## Selection from films with (110) faces by ionisation energy

The question was which of 10 films with (110) faces has an ionisation energy of 6.025 eV, within 0.080 eV. The ionisation energy was calculated with PBE in Quantum ESPRESSO 7.5, for one candidate at a time.

Listed below is the band gap of each candidate, taken from earlier calculations.

| candidate | crystal structure | film | band gap (eV) |
|---|---|---|---|
| ZnSe(110) | zinc blende | 12.2 Å | 1.64 |
| InAs(110) | zinc blende | 17.5 Å | 0.32 |
| ZnS(110) | zinc blende | 5.8 Å | 2.43 |
| NaCl(110) | rock salt | 16.1 Å | 4.32 |
| RbAu(110) | CsCl type | 8.9 Å | 0.93 |
| ZnTe(110) | zinc blende | 6.6 Å | 1.67 |
| SiS2(110) | I-42d | 10.0 Å | 2.45 |
| Cs2TlFeF6(110) | Fm-3m | 6.6 Å | 1.67 |
| Si2N2O(110) | Cmc2_1 | 18.9 Å | 3.71 |
| LiI(110) | rock salt | 6.4 Å | 3.20 |

Earlier results for films with (110) faces show that those with a larger band gap mostly have a higher ionisation energy, and this was used to guide the choice of candidates. First, ZnTe(110) was calculated, with a result of 5.236 eV. To bring the result up, SiS2(110) was taken next, as its band gap of 2.45 eV is larger. It gave 6.753 eV. The last two results, joined by a straight line, reach the target at a band gap of about 2.08 eV. The candidate nearest to this, ZnS(110) (2.43 eV), gave 6.054 eV. With this value the target of 6.025 eV is reached within the tolerance, and this crystal was taken as the answer after three runs.